# Finding the biaxial strain in the (110) plane at which GaP (zinc blende) reaches a given volume per atom

The question is at which biaxial strain in the (110) plane the volume per atom of GaP (zinc blende) reaches 20.850 Å³, within 0.050 Å³. I answered it with r2SCAN calculations in the unnamed plane-wave code. Runs are possible only at -1, 0, +1 and +2 %.

I started at -1 %, which gives 19.953 Å³. The value so far is too low. Since stretching a crystal usually gives it more volume, the next run was 0 %, which gave 20.250 Å³. A straight line through the last two runs reaches the target at about +2.0 %. The nearest available setting is +2 %, which gives 20.875 Å³. This lies within the tolerance of the target, which ends the search.